## Drude plasma energy of CsO2 (I4/mmm) as a function of biaxial strain in the (110) plane

The Drude plasma energy of CsO2 (I4/mmm) was to be brought to 1.643 eV, within 0.006 eV, by choice of the biaxial strain in the (110) plane. The runs used r2SCAN in the unnamed code. No runs were possible between or beyond the listed settings, which were 0, +1, +2 and +3 %.

The first run, at 0 %, gave 1.761 eV. After the first run at an extreme setting gave a value that was too high, the search was limited to settings on one side. The result for +1 % was 1.728 eV.

A straight line through the last two runs reached the target at about +3.6 %. The nearest setting available, +3 %, gave 1.643 eV. That met the target of 1.643 eV within the tolerance, so the search stopped.

All runs described above are listed below in the order in which they were made.

```
strain (%)  Drude plasma energy (eV)
0                              1.761
1                              1.728
3                              1.643
```